The task was to find the share of N replaced by P at which the volume per atom of GaN (rock salt) reached 16.50 Å³, within 0.20 Å³. This was answered with calculations using MACE-MPA-0 in MACE. Runs were limited to 0, 12.5, 62.5, 87.5 and 100 %, and the answer was sought among these settings only.

At 100 %, the first calculation gave 16.82 Å³. The first result, obtained at the end of the available range, was too high. Only one direction was left to search, and 87.5 % was tried next. It gave 15.95 Å³. No setting met the requirement. The neighbouring settings 87.5 % and 100 % gave results on either side of 16.50 Å³, and both were outside the tolerance. 100 % came closest, at 16.82 Å³, and linear interpolation placed the target at roughly 95 %.